This search looks for the thickness of a film with (11-20) faces that gives Cd2SeS (P3m1) a band gap of 1.80 eV, within 0.03 eV. Each run is a calculation with PBE in VASP 6.6.1. A separate method, PBEsol, was used to relax the structures first. Runs were possible at a fixed set of values, namely 4.2, 6.3, 8.4 and 10.5 Å.

A first run at 4.2 Å returns 2.28 eV. Starting at one end of the range gave a value above the target. The search can now only go in one direction. It continues with 6.3 Å. The result there is 1.93 eV. The value moved toward the target but did not reach it. The next run, at 8.4 Å, goes further. It gives 1.78 eV. That is within the tolerance, so the search ends here.